The question is at which biaxial strain in the (100) plane the minimum direct gap of Cs2CdPbBr6 (P4/mmm) reaches 2.916 eV, within 0.004 eV. Calculations with GLLB-SC in GPAW answer it. Structural relaxation had been carried out separately, with r2SCAN. Runs could be performed at -1.5, 0, +1.5 and +3 % and at no other settings.

The initial run at 0 % yields 2.891 eV. This is too low, and a single run does not show which way to go, so a second run is made at -1.5 %. It gives 2.709 eV. Since the last step went the wrong way, the search turns to +1.5 %, which gives 2.907 eV. The direction was right but the step too small, so +3 % is tried next, giving 2.918 eV. This lies within the tolerance, and the search ends after four runs. By interpolation between the runs, the setting for exactly 2.916 eV is about +2.73 %.